**Setting the in-plane stress of MgZnO2 (Cm) by adjusting the biaxial strain in the (001) plane**

We want the biaxial strain in the (001) plane at which MgZnO2 (Cm) has an in-plane stress of -1.24 GPa, give or take 0.20 GPa, and find it with rigid-ion Morse in LAMMPS 22 Jul 2025. We can run calculations at -1.5, -0.75, +0.75 and +1.5 % and at no other settings.

The search begins with a run at +0.75 %, giving 1.12 GPa. The value so far is too high. Since more stretching needs more tensile stress, the next run moves to -1.5 %, which gives -2.37 GPa. The linear estimate based on the last two results is about -0.77 %, so the next run is at -0.75 %, the nearest available setting. It gives -1.17 GPa. That is within the tolerance, and the search is complete.

For reference, all runs are set out here in chronological order.

| strain (%) | in-plane stress (GPa) |
|---|---|
| 0.75 | 1.12 |
| -1.5 | -2.37 |
| -0.75 | -1.17 |